**Finding the pressure at which SiO2 (P4_12_12) attains a chosen minimum direct gap**

The aim here is to find at which pressure the minimum direct gap of SiO2 (P4_12_12) comes to 7.55 eV, within 0.02 eV. I answer this with HSE06+D4 calculations in the unnamed code. Before these calculations, I had relaxed all structures with PBEsol. Calculations can be carried out only at the following settings: 0, 1.5, 3 and 6 GPa.

I began at 0 GPa and obtained 7.37 eV. My first run, at an end of the range of settings, fell short of the target. With every remaining setting on one side of it, I continued with 1.5 GPa and obtained 7.56 eV. This is close enough to 7.55 eV to fall within the tolerance, so no further runs were needed.